# Target density among crystals that contain cadmium

Using r2SCAN in GPAW, we look through 9 crystals that contain cadmium one by one for a density of 5.70 g/cm³, within 0.10 g/cm³. Below, each candidate is listed with its known mean atomic mass.

| candidate | structure | mean atomic mass (u) |
|---|---|---|
| MgCdSeS | Pmm2 | 62 |
| Zn3CdSe2S2 | Cmm2 | 66 |
| CsCdIBr2 | P4/mmm | 106 |
| AlCdSbS | R3m | 73 |
| ZnCd3Te4 | Cmmm | 114 |
| ZnCdO2 | P3m1 | 52 |
| CdSb | P4/mmm | 117 |
| In2CdGeP4 | I-42m | 67 |
| CdAu2SiS4 | I-42m | 83 |

In earlier work on crystals that contain cadmium, the density has generally been higher where the mean atomic mass is higher, so we pick candidates with that in mind.

The first candidate is CsCdIBr2, and its density comes out as 4.79 g/cm³.

The result is too low. Choosing a higher mean atomic mass, we take CdSb, whose mean atomic mass is 117 u, and get 7.03 g/cm³.

From a straight line through the last two results, the mean atomic mass we want is about 110 u. The nearest remaining candidate is ZnCd3Te4 (114 u), giving 6.90 g/cm³.

The search has ended without a match. Going by the results so far and the rule that guided the search, the crystal we are after should have a mean atomic mass between 106 u and 114 u, but none of the untried candidates falls in that range. The nearest result was for CsCdIBr2, at 4.79 g/cm³.